At which share of Ni replaced by Co does the density of states near the Fermi level of NiPt4 (I4/m) come to 1.094 states/eV per atom? We accept results within 0.010 states/eV per atom. The calculations use r2SCAN in VASP 6.6.1. The runs are limited to 0, 33.3, 66.7 and 100 %.

The first result, at 0 %, is 1.193 states/eV per atom. The search started at one end of the range, and the result was too high. That leaves only the settings on one side. I chose 33.3 % for the next run. The result was 1.096 states/eV per atom. The run at 33.3 % gives 1.096 states/eV per atom. This meets the target of 1.094 states/eV per atom. It took two runs in total.